To find which of 10 sheets that contain sulfur reached an electron affinity of 6.34 eV, within 0.07 eV, candidates were calculated singly with r2SCAN+D3(BJ) in VASP. Below are the candidates together with their band gap, as found in earlier calculations.

| candidate | form | band gap (eV) |
|---|---|---|
| Zr2HfSnS8 | single layer | 1.306 |
| TiSn2S6 | 2 layers | 0.847 |
| WMoS4 | single layer | 1.845 |
| ZrSnS4 | 3 layers | 0.528 |
| In6Te2Se3S | single layer | 1.924 |
| Sn3Se3S2O | single layer | 1.543 |
| PtSnSe2S2 | single layer | 1.459 |
| GaIn5Se4S2 | 2 layers | 1.540 |
| Zr2Se3S | single layer | 0.895 |
| ZrHf4S10 | 2 layers | 1.514 |

Previous calculations on sheets that contain sulfur had shown a tendency for the electron affinity to be smaller when the band gap was larger. That tendency guided which candidate came next. The search began with PtSnSe2S2, which gave 4.80 eV. With the result too low, the next pick was ZrSnS4, whose band gap was smaller at 0.528 eV. It gave 6.37 eV. This crystal met the target, and the search ended there.